## Determination of the pressure that gives Hf2Ti2C3N (R3m) a specified lattice parameter a

The aim is to determine at which pressure the lattice parameter a of Hf2Ti2C3N (R3m) reaches 3.1649 Å, within 0.0020 Å. This is addressed with calculations at the PBE level in VASP 6.6.1. Calculations are available only at 0, 3, 6 and 12 GPa.

A first calculation at 0 GPa yields 3.1765 Å. Pressure usually shortens the lattice parameters, as is known. As the value so far is too high, the search continues with 3 GPa, which produces 3.1638 Å. The result meets the target of 3.1649 Å within the tolerance, so the search stops after two runs. Interpolated between the calculated points, exactly 3.1649 Å would be attained at about 2.74 GPa.